From 15 crystals that contain niobium, a crystal with a formation energy of −1.3404 eV/atom, within 0.0500 eV/atom, was sought. Each candidate was calculated individually with PBEsol in GPAW.

Previously calculated values of the mean nearest-neighbour distance for the candidates are summarised below.

```
candidate   structure  mean nearest-neighbour distance (Å)
Ti3Nb3SnSb         R3                               2.6683
Ta2Nb           P-3m1                               2.8215
NbVCN             R3m                               2.1014
NbGa12           Im-3                               2.7794
ScNbSiGe       Pmc2_1                               2.5674
NbAs          WC type                               2.6084
TaNb3N4            C2                               2.2018
Nb2C             Pnma                               2.1632
TiNb3N4         Pm-3m                               2.1685
ZrHf2NbO8       P-4m2                               2.0630
NbMnInCo        F-43m                               2.6345
Hf2Ti2NbC5       Imm2                               2.1985
NbCo4Mo         F-43m                               2.4632
NbW4C5          P-6m2                               2.1875
TaNbVC3         P-3m1                               2.1614
```

Among crystals that contain niobium, earlier results showed that the formation energy was mostly higher where the mean nearest-neighbour distance was larger, and candidates were chosen accordingly.

Starting with ScNbSiGe, we obtained −0.7019 eV/atom. The next candidate, TaNb3N4, was chosen for its smaller mean nearest-neighbour distance of 2.2018 Å, because the previous value was too high. It gave −1.3576 eV/atom. This crystal was therefore the one sought, and the search ended.